At which strain along [010] under uniaxial stress does the maximum atomic spin moment of FeNiB (Ima2) reach 1.838 μB, within 0.006 μB? Runs with PBEsol in GPAW answer this. The available settings are -2.4, -1.2, 0, +1.2 and +2.4 %. No other setting can be run.

A first run at 0 % yields 1.808 μB.

That lies below the target. To find the direction, a second run is made at -2.4 %, and it gives 1.755 μB.

By a straight line through the last two runs, the target lies at about +1.4 %. Taking the nearest setting, +1.2 %, the result is 1.836 μB.

Since the result is within the tolerance, the search ends.

The following table gathers these runs in the order in which they were made.

| strain (%) | max. spin moment of an atom (μB) |
|---|---|
| 0 | 1.808 |
| -2.4 | 1.755 |
| 1.2 | 1.836 |